At which biaxial strain in the (0001) plane does the mean nearest-neighbour distance of GaInP2 (P3m1) come to 2.428 Å, to within 0.002 Å? Calculations with r2SCAN in the unnamed plane-wave code are used to find out. Only the settings -4.5, -3, -1.5 and 0 % can be run.

The search starts at -3 %, with a result of 2.403 Å.

The last value is too low. Because stretching a crystal usually moves its atoms apart, the search moves to 0 %. The result there is 2.427 Å. The result is within the tolerance, so no further runs are needed. Total: two runs.